The question addressed by these HSE06@PBE calculations in GPAW is at which biaxial strain in the (111) plane the minimum direct gap of Mg3NF3 (Pm-3m) equals 5.256 eV, within a tolerance of 0.020 eV. The geometries of the crystals come from an earlier relaxation with PBEsol. Only the settings -1.2, 0, +1.2 and +2.4 % were available for the runs.

Starting from +1.2 %, the first result is 5.048 eV. As the result is too low and the direction of change is not yet known, we try -1.2 % next and obtain 5.338 eV. A straight line through the last two runs reaches the target at about -0.5 %. The nearest available setting is 0 %, which gives 5.247 eV. The value is close enough to the target, and the search ends after three runs.

All runs are collected in the following table in the order in which they were carried out.

```
strain (%),minimum direct gap (eV)
1.2,5.048
-1.2,5.338
0,5.247
```